Here we look for a strain along [11-20] under uniaxial stress that brings the band gap of ZnS (wurtzite) to 2.45 eV. The tolerance is 0.01 eV. The runs use LDA in SIESTA. Only a fixed set of settings can be run: -3, -2, -1 and 0 %.

Our first setting is -2 %. It gives 2.38 eV.

We are below the target, but one run gives no direction. The second run, at 0 %, gives 2.45 eV.

That falls within the tolerance. We are done after two runs.